**Tuning the maximum zone-centre phonon frequency without LO shift of Si3Ge6SnPb2 (P31m) by adjusting the biaxial strain in the (0001) plane**

We want to find the biaxial strain in the (0001) plane at which Si3Ge6SnPb2 (P31m) has a maximum zone-centre phonon frequency without LO shift of 362.43 cm⁻¹, allowing a tolerance of 1.00 cm⁻¹. The calculations use r2SCAN in the unnamed code. Only the settings -2.4, -1.6, -0.8 and 0 % were available for the runs.

The first run, at 0 %, gives 347.10 cm⁻¹. The starting setting was at one end of the range, and the value it produced is too low. This leaves only settings on one side to try. We therefore continue with −0.8 %, which yields 355.08 cm⁻¹. Drawing a straight line through the two most recent points gives roughly −1.54 % for the target. The closest setting we can use is −1.6 %, and it yields 362.24 cm⁻¹. Since this matches the target of 362.43 cm⁻¹ within the tolerance, no further runs are needed.